We want to find the biaxial strain in the (001) plane at which PbTe (rock salt) has a density of 7.874 g/cm³, with a tolerance of 0.010 g/cm³. To do this, we run PBE calculations in Quantum ESPRESSO at several settings. The calculations can only be run at the following settings: 0, +0.5, +1 and +1.5 %.

At +1.5 %, the starting point, the calculation yields 7.652 g/cm³. The result so far is too low. Since stretching a crystal usually lowers its density, the next setting should lie on the side that corrects this, so we ran +0.5 %, which gave 7.796 g/cm³. Drawing a straight line through the last two results, we expect the target near -0.04 %. We take the closest setting we can, 0 %, and get 7.870 g/cm³. This result meets the target within the tolerance, so we stopped the search at this point.